The task is to find, among 12 crystals that contain titanium, one whose formation energy equals -3.31 eV/atom within 0.10 eV/atom. Each candidate is calculated in turn with SevenNet at the SevenNet-l3i5 level. Known values of the mean atomic mass are given for all candidates in the following table.

| candidate | mean atomic mass (u) |
|---|---|
| ZrHfTi2O8 (Cm) | 41.12 |
| Ti3Ni5 (Im-3m) | 54.63 |
| ZrTiSn2O6 (Pmm2) | 47.25 |
| TiNiGe (Pnma) | 59.73 |
| TiNb2N3 (P-3m1) | 45.95 |
| TiSnS4 (Pc) | 49.14 |
| HfTiO4 (C2/m) | 48.39 |
| Ti2NbVGe8 (C222) | 68.39 |
| SrTiGaIr (F-43m) | 99.36 |
| TiNbMo (I4mm) | 78.91 |
| HfTiTa2O8 (Cmmm) | 59.69 |
| TiNbW2Si4 (Pmm2) | 77.60 |

The choice is guided by earlier results for crystals that contain titanium, in which the formation energy is mostly higher where the mean atomic mass is higher. Starting with TiNbW2Si4, the result is -0.32 eV/atom. Too high a value calls for a lower mean atomic mass, and ZrHfTi2O8, with 41.12 u, is calculated next, yielding -3.24 eV/atom. The target, -3.31 eV/atom, is met by this crystal, which is therefore the one sought.